Question: at which biaxial strain in the (001) plane does the in-plane stress of ZrSO (P4/nmm) reach 2.4 GPa, within 0.4 GPa? Calculations with PET-OMat-S in UPET answer it. Runs are possible only at -1.5, -0.75, +0.75 and +1.5 %.

We start at +1.5 % and get 4.4 GPa. The current result is too high. It is known that more stretching needs more tensile stress. This points to +0.75 %, which gives 2.2 GPa. This lies within the tolerance, so the search ends after two runs.